Finding the strain along [110] under uniaxial stress at which AgSbSe2 (P4/mmm) reaches a target mean nearest-neighbour distance

The question addressed here is which strain along [110] under uniaxial stress brings the mean nearest-neighbour distance of AgSbSe2 (P4/mmm) to 2.774 Å, to within 0.001 Å, and it is answered by a series of PBEsol calculations with GPAW. Only the settings -0.75, 0, +0.75 and +1.5 % are admissible in the runs, which means that the search proceeds over these values alone.

Starting at 0 %, we obtain 2.782 Å.

The result lies above the target. One run alone does not reveal the direction in which to move, so we try +0.75 % next and obtain 2.778 Å.

The linear estimate from the last two runs places the target at roughly +1.50 %, so the next run is made at +1.5 %, the nearest setting available. It gives 2.774 Å.

This lies within the tolerance around the target of 2.774 Å, so the search ends here after three runs.

For reference, all runs are summarized below in the order in which they were made.

```
strain (%)  mean nearest-neighbour distance (Å)
0                                         2.782
0.75                                      2.778
1.5                                       2.774
```